Search among crystals with the rock-salt structure for a target density

Runs with r2SCAN+D3(BJ) in VASP 6.6.1 are used to find a crystal with a density of 2.77 g/cm³, within 0.30 g/cm³. There are 16 crystals with the rock-salt structure to choose from, and they are calculated one at a time.

Each candidate appears below with its known mean atomic mass.

```
candidate,mean atomic mass (u)
NiO,37.35
RbCl,60.46
PbS,119.63
NdN,79.12
BaCu,100.44
YSe,83.94
BiC,110.50
InPd,110.62
ScCu,54.25
NaCl,29.22
KBr,59.50
GaTl,137.05
PtB,102.95
InSe,96.90
NdTe,135.92
PbTe,167.40
```

For crystals with the rock-salt structure, earlier results link mean atomic mass and density. A higher value of one mostly comes with a higher value of the other. The choice of candidates follows this.

1. Candidate 1 is GaTl, with a density of 9.15 g/cm³.
2. Too high a value calls for a lower mean atomic mass. The next candidate is RbCl, at 60.46 u. The result is 2.86 g/cm³.

RbCl meets the target with 2.86 g/cm³. The search took two runs.